## Which of the crystals that contain hafnium meets a target Debye temperature

This search uses SevenNet-l3i5 in SevenNet 0.13.0 to calculate the Debye temperature of 10 crystals that contain hafnium, one at a time, until one comes to 451.8 K within 8.0 K.

The table below shows each candidate's volume per atom, as found in earlier calculations.

| candidate | structure | volume per atom (Å³) |
|---|---|---|
| BaHfAl2O6 | P4/mmm | 10.6 |
| HfGe2SnO8 | P-1 | 11.2 |
| Zr2HfMoN4 | Pmm2 | 11.7 |
| HfWO4 | Pc | 11.7 |
| ZrHfCO | P3m1 | 12.8 |
| HfCo4Mo | F-43m | 12.8 |
| Hf2AlB2 | Cmmm | 13.3 |
| Mg4ZrHfO8 | C2/m | 12.1 |
| LiHf2BiO6 | R3 | 13.2 |
| SrHfO2F2 | R3m | 13.6 |

For crystals that contain hafnium, earlier data suggest the volume per atom and the Debye temperature mostly move in opposite directions: a larger volume per atom usually means a lower Debye temperature. This steers the search.

For the first candidate, HfCo4Mo, the calculated Debye temperature is 370.9 K. That is too low, so a crystal with a smaller volume per atom is next: Zr2HfMoN4, whose volume per atom is 11.7 Å³. It gives 455.2 K. That is a match, which ends the search after two runs.